The target is a band gap of 3.58 eV for SrZrAl2O6 (R32), within 0.01 eV. The setting to vary is pressure. Each run uses PBEsol in SIESTA 5.4.2. The settings at which a calculation may be performed are restricted to 0, 4, 8 and 16 GPa.

A first calculation at 0 GPa gives 3.54 eV. The first run used a setting at one end of the range. Its result was too low. Only settings on one side remain. The next run uses 4 GPa. It gives 3.58 eV. The target is met within the tolerance. That ends the search after two runs.